### Setting the mean nearest-neighbour distance of GaSb (zinc blende) by variation of strain along [001] under uniaxial stress

The aim was to find the strain along [001] under uniaxial stress at which the mean nearest-neighbour distance of GaSb (zinc blende) reached 2.6860 Å, within 0.0005 Å. This was determined by calculations with PBE in VASP. The calculations were restricted to -3, -2, -1 and 0 %, and no other settings were available.

A first calculation was carried out at 0 % and gave 2.6919 Å. The current value was too high, and because stretching a crystal usually moves its atoms apart, the search turned to the side this implied. At -2 % the result was 2.6858 Å.

This met the target of 2.6860 Å within the tolerance, and no further runs were made. Interpolated between the runs, a value of exactly 2.6860 Å corresponded to about -1.93 %.